The aim is to find the biaxial strain in the (001) plane at which the in-plane stress of AlNi3 (Cu3Au type) reaches 3.242 GPa, to within 0.400 GPa. This is answered with PET-OMat-S calculations in UPET. It should be borne in mind that the workflow permits runs at -2, -1, +1 and +2 % alone.

The search begins at −1 %, where the value is −2.222 GPa. The value so far is too low. Since more stretching needs more tensile stress, the next setting lies on the side this indicates, and +1 % gives 1.817 GPa.

On a linear estimate from the two most recent runs, the target lies near +1.7 %. A run at +2 %, the nearest available setting, gives 3.336 GPa. The result is within tolerance, which concludes the search.

The runs described above are listed in the table below in the order in which they were carried out.

```
strain (%)  in-plane stress (GPa)
−1                         −2.222
1                           1.817
2                           3.336
```